Which of 14 films with (010) faces has a minimum direct gap of 0.56 eV, within 0.10 eV? To find out, the minimum direct gap is calculated with PBE in GPAW 26.7.0, one candidate at a time.

For every candidate, the mean nearest-neighbour distance is known from previous calculations, as the following table shows.

| candidate | crystal structure | film | mean nearest-neighbour distance (Å) |
|---|---|---|---|
| ZrHfO4(010) | Cmmm | 13.8 Å | 2.0279 |
| In3AsP2(010) | Imm2 | 19.2 Å | 2.5808 |
| TiSiO4(010) | Pmn2_1 | 9.0 Å | 1.8065 |
| Zn2CdSe2S(010) | Cm | 4.1 Å | 2.3601 |
| Ta2O5(010) | Cmmm | 13.1 Å | 1.9445 |
| ZrGeO4(010) | P2_1/m | 3.7 Å | 1.8297 |
| MgZn2O3(010) | Imm2 | 19.6 Å | 1.9683 |
| LiAg3Br4(010) | C2/m | 6.1 Å | 2.6483 |
| Al2GaAsP2(010) | Imm2 | 5.9 Å | 2.3847 |
| BaS2(010) | C2/c | 9.6 Å | 2.4465 |
| Ge5Te3SeS(010) | Cm | 4.1 Å | 2.6313 |
| AlAgSeS(010) | Cc | 4.2 Å | 2.3451 |
| CsGeBr2Cl(010) | Cm | 4.0 Å | 2.6859 |
| Ba6SiGeI4(010) | Fdd2 | 7.1 Å | 3.2886 |

Among films with (010) faces, the mean nearest-neighbour distance and the minimum direct gap tend to move in opposite directions in earlier results, so a larger mean nearest-neighbour distance points to a smaller minimum direct gap. This helps decide where to look. The calculation begins with MgZn2O3(010) and returns 1.53 eV. The value lies above the target. A larger mean nearest-neighbour distance is needed, and AlAgSeS(010), with 2.3451 Å, gives 2.97 eV. AlAgSeS(010) breaks the rule of thumb by moving away from the target, so more than the mean nearest-neighbour distance must be at work. The search continues nonetheless. Since the value is above the target, the search moves to a crystal with a larger mean nearest-neighbour distance, namely Ba6SiGeI4(010) (3.2886 Å), which gives 0.51 eV. With that, the target of 0.56 eV is met within the tolerance, and the search has found its crystal after three runs.